The question is at which share of O replaced by S the bulk modulus of SrO (rock salt) reaches 55 GPa, within 1 GPa. I answered it with PBEsol calculations in Quantum ESPRESSO 7.5. The settings available are 0, 25, 50, 75 and 100 %. No other values can be run.

Starting at 0 %, the run gives 94 GPa.

Too high on the first try, and that try was already at one end of the range. So the remaining candidates all lie on one side, and the next run uses 50 %, giving 64 GPa.

Fitting a straight line to the last two runs suggests 65 %. The closest setting on offer is 75 %, and the result is 58 GPa.

Right direction, not far enough yet. The run at 100 % gives 53 GPa.

No setting hits the target. The neighbouring settings 75 % and 100 % give results on either side of 55 GPa, but neither is within the tolerance. The closer one is 100 %, with 53 GPa. A straight line between the two results reaches 55 GPa at about 90 %.